It is to be determined at which pressure a density of 5.85 g/cm³ ± 0.05 g/cm³ is obtained for CdPbSeS (P-6m2). PBE+D3(BJ) calculations are run in ABINIT 10.8.3 for this. No settings other than 0, 1.5, 3 and 6 GPa are accessible for the runs.

First, 6 GPa is tried. This gives 6.50 g/cm³. It is known that pressure raises the density. With the current value too high, the search was therefore moved to 1.5 GPa, which gave 5.87 g/cm³. This result is accepted, as it falls within the tolerance of the target. The search required two runs.